I had 11 crystals that contain hafnium and wanted one with a formation energy of -2.63 eV/atom, give or take 0.09 eV/atom. Using LDA in Quantum ESPRESSO, I calculated the formation energy for one candidate after another. The table below lists the mean nearest-neighbour distance for every candidate, taken from earlier calculations.

| candidate | structure | mean nearest-neighbour distance (Å) |
|---|---|---|
| Zr2HfTiO8 | I-4 | 1.965 |
| ZrHfCo4Si4 | Cmmm | 2.325 |
| ZrHf2C3 | P-3m1 | 2.296 |
| HfMoN2 | P-3m1 | 2.191 |
| Hf4CN3 | Pm-3m | 2.247 |
| HfTiV2O8 | Imm2 | 1.883 |
| Hf4C3N | Pm-3m | 2.275 |
| HfTiSn2O6 | Fm-3m | 2.115 |
| Mg2HfTiO6 | Fm-3m | 2.076 |
| HfN | NiAs type | 2.235 |
| Hf2TiC3 | I4/mmm | 2.193 |

Earlier results for crystals that contain hafnium show that those with a larger mean nearest-neighbour distance mostly have a higher formation energy, and I used this to guide my choice.

First up is Zr2HfTiO8, with a formation energy of -3.76 eV/atom.

That is too low, so next comes a crystal with a larger mean nearest-neighbour distance: HfTiSn2O6, with 2.115 Å. It gives -2.65 eV/atom.

That value is what I was looking for, so the search ends with this crystal.